At which strain along [010] under uniaxial stress does the uniaxial stress of CrPdO2 (C2/m) reach 3.79 GPa, within 0.80 GPa? We answer this with LDA calculations in the unnamed code. The available settings are -3, -1.5, +1.5 and +3 %. No other settings can be run.

First run: +3 %, giving 7.07 GPa. The current value is too high, and more stretching needs more tensile stress. We therefore try +1.5 % and get 3.65 GPa. That is close enough to 3.79 GPa. The search stops after two runs. For exactly 3.79 GPa, interpolation gives about +1.56 %.